**Searching crystals that contain gold for a given Grüneisen parameter**

Which of 16 crystals that contain gold has a Grüneisen parameter of 2.102? A deviation of up to 0.040 is accepted. The Grüneisen parameter is computed with PBEsol in Quantum ESPRESSO, for one crystal after another.

The table below gives the known bulk modulus of each candidate. The values are taken from earlier calculations.

| candidate | bulk modulus (GPa) |
|---|---|
| Au3Pd (Cu3Au type) | 182.5 |
| ScAu2 (I4/mmm) | 139.9 |
| Li2AgAu (Heusler) | 60.7 |
| YAu (CsCl type) | 96.4 |
| ScInAu2 (Heusler) | 121.2 |
| ZnNiAu2 (P4/mmm) | 174.1 |
| ZrAu2 (I4/mmm) | 168.5 |
| InAu3 (Cu3Au type) | 142.8 |
| ScAuGe (half-Heusler) | 109.2 |
| YAuPb (half-Heusler) | 81.1 |
| Li2InAu (F-43m) | 63.3 |
| Mg4AuRh3 (Im-3m) | 121.7 |
| AuSn (NiAs type) | 91.1 |
| SrAuO2 (P4/mmm) | 112.4 |
| AuPd (P4/mmm) | 191.8 |
| ScAlAu2 (Heusler) | 131.9 |

For crystals that contain gold, earlier results show a trend. Where the bulk modulus is higher, the Grüneisen parameter is mostly larger. The choice of candidates follows this trend.

1. InAu3 is calculated first. It gives 4.157.
2. This result is too high. The next candidate therefore has a lower bulk modulus. It is Li2AgAu, with a bulk modulus of 60.7 GPa. Its result is 2.068.

This crystal is the one that was looked for. The search ends here.